This entry identifies which of 16 crystals that contain bismuth has an effective electron mass of 0.274 mₑ, within 0.040 mₑ. It calculates the effective electron mass for one candidate at a time with r2SCAN+rVV10 in VASP. The geometries rest on a prior relaxation with r2SCAN, a different method from the one used for the values.

Each candidate already has a calculated band gap from earlier work, listed here:

| candidate | structure | band gap (eV) |
|---|---|---|
| La2AlBiO6 | C2/m | 2.725 |
| NaTi2BiO6 | R3 | 3.106 |
| NaHf2BiO6 | R3 | 3.681 |
| BiSbTe2S | Cm | 0.710 |
| LaAl2BiO6 | P4_2/mcm | 3.339 |
| LaAl2BiO6 | Imm2 | 3.806 |
| TaSn2BiO6 | R-3 | 2.159 |
| NaBiTe2 | I4_1/amd | 0.562 |
| NaLiBi2Te4 | I-4m2 | 0.553 |
| TaAl2BiO8 | P2 | 2.044 |
| LaAl2BiO6 | P4/nbm | 3.382 |
| LiBiTe2 | I4_1/amd | 0.452 |
| NaZr2BiO6 | R3 | 3.658 |
| Bi2TeO6 | Cmce | 1.996 |
| Bi2Sb2Te4SeS | Cm | 0.654 |
| LaAl2BiO6 | P4/mmm | 3.437 |

In earlier results for crystals that contain bismuth, the effective electron mass is mostly larger when the band gap is larger. The candidates are chosen with this in mind.

Starting with BiSbTe2S, the search obtains 0.167 mₑ.

The result falls short of the target. The search moves to a larger band gap and takes TaAl2BiO8 (2.044 eV), which gives 0.637 mₑ.

That is too high, so the next candidate has a smaller band gap: Bi2TeO6, with a band gap of 1.996 eV. It gives 0.469 mₑ.

After three runs, the search stops with no crystal found. The results and the guiding rule give the wanted crystal a band gap between 0.710 eV and 1.996 eV, yet none of the untried candidates lies there. BiSbTe2S comes closest, with 0.167 mₑ.